This part of the data set asks at which biaxial strain in the (0001) plane the strain normal to the plane of Pt2Si (P-62m) reaches -3.340 %, within 0.400 %. The answer comes from calculations with MACE-MPA-0 in MACE 0.3.16. Within this data set, results can only be looked up at -2.4, -1.2, +1.2 and +2.4 %.

A first run is made at -2.4 %. It gives 4.743 %. So far the value is too high. It is known that a crystal that is stretched in a plane usually gets thinner across it. This points to +1.2 % as the next setting, and the run there gives -1.774 %. Drawing a straight line through the last two results puts the target near +2.1 %. The closest setting that can be used is +2.4 %, and it gives -3.593 %. Since this falls within the tolerance, the search is complete.